### Finding a crystal with a set band gap among films that contain scandium

This section searches 11 films that contain scandium for a band gap of 1.02 eV, within 0.10 eV. Each candidate is calculated in turn with r2SCAN in the unnamed code. The mean nearest-neighbour distance of each candidate is known from earlier calculations. The table lists these values.

```json
[
  {"candidate": "YSc4N5(100)", "crystal structure": "C2/m", "film": "18.8 Å", "mean nearest-neighbour distance (Å)": 2.1680},
  {"candidate": "ScTaO4(010)", "crystal structure": "P2/c", "film": "5.7 Å", "mean nearest-neighbour distance (Å)": 1.9132},
  {"candidate": "ScAgGe(10-10)", "crystal structure": "P-62m", "film": "15.7 Å", "mean nearest-neighbour distance (Å)": 2.6888},
  {"candidate": "Sc3In2N5(110)", "crystal structure": "C2/m", "film": "9.1 Å", "mean nearest-neighbour distance (Å)": 2.1192},
  {"candidate": "ScAlIn2N4(010)", "crystal structure": "Cm", "film": "5.1 Å", "mean nearest-neighbour distance (Å)": 1.9547},
  {"candidate": "Sc4GaPt3(11-20)", "crystal structure": "R-3m", "film": "11.6 Å", "mean nearest-neighbour distance (Å)": 2.7402},
  {"candidate": "ScInCu2O4(11-20)", "crystal structure": "P-3m1", "film": "8.1 Å", "mean nearest-neighbour distance (Å)": 1.8834},
  {"candidate": "Sc2PtIr(110)", "crystal structure": "P4/mmm", "film": "6.8 Å", "mean nearest-neighbour distance (Å)": 2.7332},
  {"candidate": "ScN(001)", "crystal structure": "rock salt", "film": "6.7 Å", "mean nearest-neighbour distance (Å)": 2.1939},
  {"candidate": "ScZnGaO4(11-20)", "crystal structure": "R3m", "film": "8.2 Å", "mean nearest-neighbour distance (Å)": 1.9266},
  {"candidate": "Y2ScGaN4(11-20)", "crystal structure": "R3m", "film": "8.2 Å", "mean nearest-neighbour distance (Å)": 2.1354}
]
```

Among films that contain scandium, a larger mean nearest-neighbour distance mostly goes with a smaller band gap. The search uses this to pick candidates.

1. A first calculation for ScTaO4(010) yields a band gap of 4.59 eV.
2. The value is above the target. The next candidate should have a larger mean nearest-neighbour distance. Sc4GaPt3(11-20) has 2.7402 Å, and it gives 0.00 eV.
3. The value is below the target. The next candidate should have a smaller mean nearest-neighbour distance. ScAgGe(10-10) has 2.6888 Å, and it gives 0.00 eV.
4. This is below the target. The next crystal is ScN(001), whose mean nearest-neighbour distance of 2.1939 Å is smaller. It gives 0.54 eV.
5. The target is higher than this. A smaller mean nearest-neighbour distance is needed. Sc3In2N5(110), with 2.1192 Å, yields 1.00 eV.

This is within the tolerance. This crystal is the one sought.